## Finding the strain along [010] under uniaxial stress that gives TiIr3O8 (C2/m) the wanted density

At which strain along [010] under uniaxial stress does the density of TiIr3O8 (C2/m) reach 9.77 g/cm³, within 0.01 g/cm³? We answer this with PBEsol calculations in Quantum ESPRESSO 7.5. We can run the calculations only at 0, +1.2, +2.4 and +3.6 %.

The first run, at 0 %, gives 9.86 g/cm³. The current value is too high. Physics tells us that stretching a crystal usually lowers its density. On that basis we pick +1.2 % next and get 9.83 g/cm³. A straight line through the last two runs reaches the target at about +3.6 %. The nearest available setting is +3.6 %, which gives 9.77 g/cm³. The run at +3.6 % gives 9.77 g/cm³ and so meets the target of 9.77 g/cm³.